**Determination of the biaxial strain in the (001) plane yielding a specified volume per atom for Si4Sn (Cm)**

A volume per atom of 24.02 Å³, within 0.08 Å³, was sought for Si4Sn (Cm) by varying the biaxial strain in the (001) plane. All runs were performed with MACE-MPA-0 in MACE 0.3.16. Calculations can be performed only at the following settings: -2.4, -1.2, 0, +1.2 and +2.4 %.

At -1.2 %, the first calculation yielded 22.90 Å³. The result up to this point was too low. This, together with the fact that stretching a crystal usually gives it more volume, led to 0 % being calculated next, and 23.28 Å³ was obtained. A linear estimate from the last two runs places the target near +2.3 %. The run was made at +2.4 %, the closest setting available, and gave 24.04 Å³. The value agrees with the target of 24.02 Å³ within the tolerance, and the search was therefore stopped after three runs.

The calculations described above are collected in the table that follows, in the order in which they were made.

```
strain (%)	volume per atom (Å³)
-1.2	22.90
0	23.28
2.4	24.04
```